Search among crystals of three elements for a target shear modulus

Among 10 crystals of three elements, I searched for one with a shear modulus within 5.0 GPa of 66.8 GPa, calculating the candidates one at a time with PBEsol in the unnamed code.

The table below lists the volume per atom of each candidate, taken from earlier calculations.

\begin{tabular}{lrr}
\hline
candidate & structure & volume per atom (Å³) \\
\hline
Nb3CN2 & Amm2 & 11.49 \\
AgAuSn & I4/mmm & 19.72 \\
Ti2TaBi & P4/mmm & 18.35 \\
Ta2CuRh & I4/mmm & 14.94 \\
Ga3B2P5 & R3m & 16.53 \\
ZrCr2N3 & I4/mmm & 9.90 \\
La3GaO & Pm-3m & 24.12 \\
Ta2WC3 & Cmcm & 10.70 \\
CaCuBi & half-Heusler & 23.71 \\
Si5PbC6 & P3m1 & 11.47 \\
\hline
\end{tabular}

For crystals of three elements, earlier results indicate that a larger volume per atom mostly goes with a smaller value of shear modulus, and I chose the candidates with this in mind.

My first calculation was for AgAuSn. The result is 24.8 GPa.

The result lies below the target, so the next candidate was Ga3B2P5, with a smaller volume per atom of 16.53 Å³. Its result is 69.3 GPa.

This crystal meets the target of 66.8 GPa, and I ended the search here.